### Searching crystals of space group R-3m for a given band gap

Target: a band gap of 0.702 eV, within 0.090 eV. Candidates: 16 crystals of space group R-3m. Each is calculated in turn with LDA (VWN) in FLEUR. The structures used here are PBEsol relaxations. Known mean atomic mass of the candidates:

| candidate | mean atomic mass (u) |
|---|---|
| Sr2BrN | 67 |
| Bi4Te3 | 174 |
| ScAlN2 | 25 |
| ScGaN2 | 36 |
| MgBeSe2 | 48 |
| NiO | 37 |
| Ba2BrN | 92 |
| ScInN2 | 47 |
| AgAsSe2 | 85 |
| NaWO2 | 60 |
| Sn2CO | 66 |
| MgHgSe2 | 96 |
| Ta2Re3 | 184 |
| MgZnO2 | 30 |
| GaP | 50 |
| Ca2NCl | 32 |

The choice is guided by earlier results for crystals of space group R-3m: where the mean atomic mass is higher, the band gap is mostly smaller. The first candidate is Sn2CO, with a band gap of 0.000 eV. That is too low, so the next candidate has a lower mean atomic mass: MgZnO2, at 30 u. It gives 2.611 eV. Linear estimate: a mean atomic mass of about 56 u. Nearest remaining candidate: NaWO2, at 60 u. Result: 0.000 eV. By a straight line through the two latest results, the target lies near a mean atomic mass of 52 u. GaP, at 50 u, is nearest and gives 0.667 eV. That matches 0.702 eV within the tolerance. The search stops after four runs.